The volume per atom across crystals of space group Pm-3m and the search for a desired value

Calculations with SevenNet, using SevenNet-l3i5, are performed candidate by candidate in order to find which of 9 crystals of space group Pm-3m has a volume per atom of 10.0 Å³, within 0.5 Å³. The table below gives the mean atomic mass of each candidate, which is known in advance.

```json
[
  {"candidate": "Se", "mean atomic mass (u)": 79},
  {"candidate": "Fe3NiN", "mean atomic mass (u)": 48},
  {"candidate": "Zn3CuO4", "mean atomic mass (u)": 40},
  {"candidate": "Mg3ZnS4", "mean atomic mass (u)": 33},
  {"candidate": "Cd3SiO", "mean atomic mass (u)": 76},
  {"candidate": "La3ZrO", "mean atomic mass (u)": 105},
  {"candidate": "Mg3ZnO4", "mean atomic mass (u)": 25},
  {"candidate": "Pt4SeS3", "mean atomic mass (u)": 119},
  {"candidate": "Mg3ZnSe4", "mean atomic mass (u)": 57}
]
```

The choice is guided by earlier results for crystals of space group Pm-3m, in which the volume per atom is mostly larger where the mean atomic mass is higher. Starting with Se, one obtains a volume per atom of 22.6 Å³. The next candidate, Mg3ZnO4, has a lower mean atomic mass, namely 25 u, since the last result was too high. Its value is 9.8 Å³. This crystal therefore meets the requirement, and the search is complete.